Among 14 crystals that contain boron, which one has a mean nearest-neighbour distance of 2.26 Å, within 0.03 Å? Calculations with PBE+D3(BJ) in the unnamed code check one candidate at a time. For every candidate, the mean atomic mass is already available:

\begin{tabular}{lrr}
\hline
candidate & structure & mean atomic mass (u) \\
\hline
Al3B5P8 & Pm & 23.9 \\
InB7N8 & P-6m2 & 18.9 \\
AlB3Sb2P2 & Pmm2 & 45.6 \\
InB5P3N3 & Amm2 & 25.3 \\
In3B5N8 & P3m1 & 31.9 \\
AlB3P4 & Imm2 & 22.9 \\
Al3B5Sb8 & Pm & 69.3 \\
Al3B5N8 & P3m1 & 15.4 \\
AlB2N3 & P-6m2 & 15.1 \\
AlB5P6 & P-6m2 & 22.2 \\
AlB2P3 & P-6m2 & 23.6 \\
AlB5P6 & Amm2 & 22.2 \\
BAs & zinc blende & 42.9 \\
AlB2Sb3 & P-6m2 & 69.0 \\
\hline
\end{tabular}

The rule for crystals that contain boron is simple. A higher mean atomic mass mostly comes with a larger mean nearest-neighbour distance. So mean atomic mass guides the search.

The calculation for InB7N8 comes first. It gives a mean nearest-neighbour distance of 1.59 Å. That is too low. So a crystal with a higher mean atomic mass is next: Al3B5Sb8, with 69.3 u. It gives 2.24 Å. This is the crystal we were looking for.